A crystal with a specified net spin moment per atom from among single layers

Calculations with GPAW 26.7.0 with local orbitals at the PBE level were carried out candidate by candidate to find which of 9 single layers has a net spin moment per atom of 0.633 μB within 0.020 μB.

From earlier calculations, the density of states near the Fermi level is available for all candidates. These values are listed below.

```
candidate  DOS within 0.2 eV of the Fermi level (states/eV per atom)
VSn2Se6                                                         0.50
ScVTe10                                                         0.38
MnInBiTe4                                                       0.23
Hf2VSe6                                                         0.53
Zr2VSe6                                                         0.56
MnGaBiTe4                                                       0.36
VMoTe2Se2                                                       0.57
MnAlGaS4                                                        0.25
ZrVSe4                                                          0.52
```

Earlier results for single layers show that those with a higher density of states near the Fermi level mostly have a smaller net spin moment per atom. This guides the choice among the candidates.

1. For the first candidate, ScVTe10, the calculation gives 0.062 μB.
2. Being too low, this led us to a candidate with a lower density of states near the Fermi level, namely MnInBiTe4 (0.23 states/eV per atom), for which the calculation gives 0.710 μB.
3. On a linear estimate from the two most recent results, the target corresponds to a density of states near the Fermi level near 0.25 states/eV per atom. The closest remaining candidate is MnAlGaS4, at 0.25 states/eV per atom. Its result is 0.636 μB.

Since this lies within the tolerance, this crystal is the one that was looked for, and three runs were needed in all.